The aim is to identify which of 11 crystals of space group Pm has a mean nearest-neighbour distance of 1.92 Å within 0.02 Å. Candidates are calculated one after another with SevenNet-0 in SevenNet. The following table gives the known mean atomic mass of every candidate.

| candidate | mean atomic mass (u) |
|---|---|
| AlGaCd2As2S2 | 67 |
| In8Sb3As2P3 | 95 |
| GdLu4Y3O12 | 66 |
| Al5Ga3N8 | 29 |
| In4Co3Ni3AgPd | 86 |
| Pt3IrSi3Ge | 117 |
| Si5GeP8 | 33 |
| Si3GeSn4 | 79 |
| ZrHfTi2Si4 | 60 |
| LiNbBi2O6 | 61 |
| Ga8Sb3As2P3 | 73 |

The choice of candidates is guided by earlier results for crystals of space group Pm, in which a higher mean atomic mass mostly goes with a larger mean nearest-neighbour distance.

1. As the first candidate, LiNbBi2O6 is calculated, and its mean nearest-neighbour distance comes out as 2.04 Å.
2. This result is above the target, so a crystal with a lower mean atomic mass is taken next: Si5GeP8, whose mean atomic mass is 33 u. It gives 2.26 Å.
3. The result for Si5GeP8 moved away from the target, contrary to the rule of thumb, which shows that the mean atomic mass is not the only factor. The search is continued. A lower mean atomic mass is sought in the next candidate because the last result lies above the target. This leads to Al5Ga3N8, with 29 u, which gives 1.91 Å.

The search is complete after three runs: Al5Ga3N8 gives 1.91 Å, which meets the target of 1.92 Å.